**Search over biaxial strain in the (001) plane for a target band gap of ZnHgI4 (P-4m2)**

The band gap of ZnHgI4 (P-4m2) was to be brought to 2.39 eV, within 0.01 eV, by choice of the biaxial strain in the (001) plane. The runs used HSE06@PBE in GPAW 26.7.0. Relaxation of the structures had been done with PBE+D3(BJ), ahead of the calculations listed here. No runs were possible between or beyond the listed settings, which were -2.4, -1.2, 0, +1.2 and +2.4 %.

The first run, at +1.2 %, gave 2.45 eV. The value was too high. With only one run, the direction was unknown, so a second run followed at 0 %, giving 2.48 eV. The last two runs, joined by a straight line, met the target near +3.6 %. The next run used +2.4 %, as near as was available, and gave 2.40 eV. That met the target of 2.39 eV within the tolerance, so the search stopped.